For In2AsP (P3m1), the biaxial strain in the (0001) plane giving a density of 5.119 g/cm³, within 0.010 g/cm³, was sought. The runs used LDA in VASP 6.6.1. Runs were available for 0, +1, +2 and +3 %, and only for these.

The run at 0 % came first and yielded 5.330 g/cm³. The result up to this point was too high, and stretching a crystal usually lowers its density. The search accordingly moved to +1 %, where the value was 5.258 g/cm³.

Taking a straight line through the previous two runs, the target lay at about +2.9 %. +3 % was the nearest setting available and gave 5.118 g/cm³. This was within the tolerance, and the search ended after three runs.